The task was to identify which of 14 crystals that contain iodine has a volume per atom of 13.84 Å³ within 1.00 Å³. The volume per atom was computed successively for individual candidates with PBEsol in the unnamed plane-wave code.

Below, each candidate is listed together with its known mean atomic mass.

```
candidate    structure  mean atomic mass (u)
Li2TaNbP2I2      P-6m2                 75.44
NaTlSn2I6       P4/mmm                122.62
KLiIBr             R3m                 63.21
AlI3O9            P6_3                 42.44
RbAuIBr2           P-1                113.83
AlGaI6O18           P3                 44.08
CsGeI3             R3m                117.25
InI          NiAs type                120.86
NaBi4IO6        P6/mmm                 90.15
Cs2InAgI6        Fm-3m                124.99
Tl2ICl            Amm2                142.78
Bi2I2NCl         P-4m2                120.20
Cs2GePbIBr5       I4mm                107.21
Na2PdI6          Fm-3m                101.53
```

The choice of candidates was guided by earlier results for crystals that contain iodine, in which a higher mean atomic mass mostly goes with a larger volume per atom.

The search started with CsGeI3, whose volume per atom comes out as 41.45 Å³. Since the result is too high, AlI3O9, whose mean atomic mass is lower at 42.44 u, was calculated next, giving 13.73 Å³. The result lies within the tolerance, and this crystal is therefore the one sought.